**The maximum zone-centre phonon frequency without LO shift of crystals that contain bromine and the choice of a crystal**

Among 11 crystals that contain bromine, we look for one whose maximum zone-centre phonon frequency without LO shift is 640.60 cm⁻¹, to within 20.00 cm⁻¹. Each candidate is calculated in turn with PBE+D3(BJ), using VASP. Earlier calculations give the mean nearest-neighbour distance of every candidate. These values are collected in the following table.

```
candidate,mean nearest-neighbour distance (Å)
RbBr (CsCl type),3.56
ScNbBr2N2 (Pmm2),2.26
In2BrClO2 (Pmm2),2.31
LiSbBr4 (R-3m),2.83
PdBr2 (C2/c),2.45
Zn2BrCl3 (P3m1),2.50
Bi2IBrO2 (P4mm),2.66
Ca2H2BrCl (P4mm),2.50
ZnCdI2Br2 (Pmm2),2.61
Cd2AsBr (R3m),2.64
MgCdI2Br2 (Pmm2),2.65
```

In earlier results for crystals that contain bromine, the crystals whose mean nearest-neighbour distance is larger mostly have a maximum zone-centre phonon frequency without LO shift that is lower. This trend guides the choice.

1. For PdBr2, the first candidate, the calculation gives a maximum zone-centre phonon frequency without LO shift of 260.10 cm⁻¹.
2. Since the value is too low, the next candidate is ScNbBr2N2, with a smaller mean nearest-neighbour distance of 2.26 Å. Its result is 646.05 cm⁻¹.

Since the result is within the tolerance, the search has found its crystal.